### Search among crystals that contain platinum for a set maximum zone-centre phonon frequency without LO shift

Among 11 crystals that contain platinum, one with a maximum zone-centre phonon frequency without LO shift of 532 cm⁻¹ (tolerance 6 cm⁻¹) is sought. The maximum zone-centre phonon frequency without LO shift is calculated candidate by candidate using MACE-MPA-0 in MACE 0.3.16. The candidates are listed below with their mean atomic mass, which is already known.

```
candidate   structure  mean atomic mass (u)
Pd3Pt2           Immm                 141.9
MnCo6Pt        P4/mmm                  75.5
PdPtTe4        Pca2_1                 135.3
Co4NiPt2         C2/m                  97.8
LiGa2Pt       Heusler                  85.4
CrFeNi3Pt3      P-4m2                 108.6
K3PtO2       P4_2/mnm                  57.4
PtIr           P4/mmm                 193.7
CoNiPdPt         P2/m                 104.8
Al6CuPt2       I4/mmm                  68.4
Fe3Ni5Pt4        Pmmm                 103.4
```

The choice is guided by earlier results for crystals that contain platinum: in these, the maximum zone-centre phonon frequency without LO shift is mostly lower where the mean atomic mass is higher. Starting with Co4NiPt2, the result is 241 cm⁻¹. The value is below the target. The next candidate has a lower mean atomic mass: K3PtO2, at 57.4 u, which gives 536 cm⁻¹. That matches the target of 532 cm⁻¹, and the search stops after two runs.